At which biaxial strain in the (0001) plane does the strain normal to the plane of Hf5CN4 (R-3m) reach -0.628 %, to within 0.100 %? Calculations with LDA in VASP 6.6.1 are used to find out. The choice of settings is limited to -1.5, -0.75, +0.75 and +1.5 %, and no further values can be calculated.

Starting at -1.5 %, we obtain 1.271 %. The value so far is too high. Since a crystal that is stretched in a plane usually gets thinner across it, the next setting to try is +0.75 %, which gives -0.587 %. This is within the tolerance of the target, and the search is complete.